## Tuning the in-plane stress of ScNi2 (cubic Laves) through the biaxial strain in the (001) plane

The question was which biaxial strain in the (001) plane brings the in-plane stress of ScNi2 (cubic Laves) to 2.152 GPa, give or take 0.200 GPa. I answered it with PBEsol runs in the unnamed code. Keep in mind that the settings are limited to -1, -0.5, +0.5 and +1 %.

First I tried +0.5 %. The result was 1.054 GPa.

The value so far is too low. We know that more stretching needs more tensile stress. So I tried +1 % next. It gives 2.046 GPa. This lies within the tolerance of the target. The search took two runs.